Which of these 14 crystals of space group P2_1/m has a mean nearest-neighbour distance of 2.500 Å? We accept anything within 0.040 Å and check candidates one by one with PBEsol calculations in VASP 6.6.1. The mean atomic mass is known for each crystal on the list:

```
candidate   mean atomic mass (u)
TiIrSi2                       74
NiCu2Ag                       73
GeSn2N4                       52
Na2SnPCO7                     27
Na5InSe4                      55
Si2GeP4                       36
TaVO5                         45
RbSO2F                        34
K2SiSnCO7                     29
MgMnCo2Ag2                    69
NaPH4O5                       13
ZrTiSe4                       76
MgGe3O4                       38
TiW                          116
```

Among crystals of space group P2_1/m, earlier results show that a higher mean atomic mass mostly comes with a larger mean nearest-neighbour distance. This guides which candidate we try next.

First up is MgGe3O4, with a mean nearest-neighbour distance of 1.953 Å.

This is below the target. The next crystal is MgMnCo2Ag2, whose mean atomic mass of 69 u is higher. It gives 2.473 Å.

This is the one, so we stop the search here.